Task: find the share of Ga replaced by Tl that gave Ga5In3C6 (Pm) a lattice parameter b of 3.7970 Å, to within 0.0200 Å. The calculations were done with PET-MAD-S 1.6 in UPET. Only 0, 20, 60, 80 and 100 % were open to calculation, so the answer had to be chosen from among these values.

The first run, at 60 %, gave 3.6671 Å. The value was too low. Since one run could not tell us the direction, we tried 20 % next and obtained 3.4886 Å. Drawing a straight line through the last two results, we estimated the target at about 89 %. We ran at 80 %, the nearest available setting, and obtained 3.7067 Å. Moving the right way but not far enough, we took a further step to 100 %. It gave 3.7871 Å. With the result inside the tolerance around the target of 3.7970 Å, the search finished after four runs.